Using r2SCAN in VASP 6.6.1, runs at several settings of the thickness of a hydrogen-capped film with (110) faces are made until the minimum direct gap of SiGe (zinc blende) lies within 0.070 eV of 1.313 eV. Calculations are available only at 4, 9.9, 15.9 and 21.8 Å.

The first run, at 21.8 Å, gives 1.020 eV.

With the extreme setting already giving too low a value, only settings in one direction are left to test. Next is 15.9 Å, with a result of 1.101 eV.

The target is not yet reached in this direction. At 4 Å, further on, the value is 2.438 eV.

The runs at 4 Å and 15.9 Å lie on either side of the target. At 9.9 Å, between them, the value is 1.315 eV.

With this result inside the tolerance, the search is complete after four runs.